Goal: find the thickness of a film with (100) faces at which MgZn3O4 (Imm2) has an electron affinity of 4.05 eV, within 0.01 eV. We use PBEsol calculations in Quantum ESPRESSO. Values are available at 3.5, 5.2, 6.9 and 8.6 Å. Other settings have no entries.

First run: at 6.9 Å, 4.08 eV.
This is above the target, and the direction is not yet known. The next run is at 5.2 Å and gives 4.05 eV.
That is within the tolerance. In total the search took two runs.